At which biaxial strain in the (001) plane does the mean nearest-neighbour distance of Sr2ZrHfO6 (P4/mbm) come to 2.187 Å, within 0.002 Å? We determine this with PET-OMAD-S in UPET. Only the settings -2.4, -1.2, 0, +1.2 and +2.4 % are open to calculation.

A first calculation at 0 % gives 2.174 Å.

The value so far is too low. Since stretching a crystal usually moves its atoms apart, the next run moves to +2.4 %, which gives 2.187 Å. The result meets the target within the tolerance, and the search stops after two runs.